The question was what pressure brings the volume per atom of ScBP2 (Amm2) to 13.593 Å³, give or take 0.090 Å³. I searched for the answer with PBEsol in VASP 6.6.1. The settings available to me are 0, 4, 8 and 12 GPa, and nothing in between.

At 0 GPa, the first result was 15.467 Å³.

The last result was too high, and since pressure lowers the volume per atom, 8 GPa was the sensible next setting. That run gave 14.120 Å³.

A linear estimate from the two latest runs gives about 11.1 GPa. The nearest available setting is 12 GPa, and there the result was 13.613 Å³.

That falls within the tolerance, so I did not need further runs. It took three runs in all.